## Net spin moment per atom outside the frozen 4f shells across crystals that contain cobalt: finding a match to the target

Among 12 crystals that contain cobalt, I looked for one with a net spin moment per atom outside the frozen 4f shells of 1.82 μB (within 0.07 μB), calculating the candidates one after another with PBE+U in VASP 6.6.1. The table below lists the volume per atom for each candidate, taken from earlier calculations.

| candidate | structure | volume per atom (Å³) |
|---|---|---|
| Dy2CoPtO6 | P2_1/c | 11.78 |
| NdCoO3 | Pnma | 11.90 |
| Sr4Er2Co6O13 | Fmmm | 13.74 |
| CaNdCoO4 | Cmcm | 12.00 |
| Eu3Dy5Ga3Co | P6_3mc | 26.87 |
| Ba3NdCoO6 | R-3c | 16.38 |
| Sm3GdCo14C6 | P6/mmm | 11.40 |
| PrGd4Co6Hg11 | Cmmm | 21.21 |
| NdCoSeO6 | P-31c | 12.03 |
| Nd8Co4O17 | C2 | 12.92 |
| NdEu2GaCo3 | Cmcm | 21.73 |
| Ba2Pr2Co4O11 | I4/mmm | 12.83 |

Since earlier results for crystals that contain cobalt show that a larger volume per atom mostly comes with a larger net spin moment per atom outside the frozen 4f shells, that relation is used to decide which candidate to try.

For the first candidate, Ba3NdCoO6, the calculated net spin moment per atom outside the frozen 4f shells is 0.00 μB.

Being too low, this calls for a candidate with a volume per atom that is larger. NdEu2GaCo3, at 21.73 Å³, gives 1.74 μB.

The value falls short, so the next choice is Eu3Dy5Ga3Co, whose volume per atom of 26.87 Å³ is larger. Its result is 1.85 μB.

So Eu3Dy5Ga3Co is the answer, giving 1.85 μB, and the search needed three runs.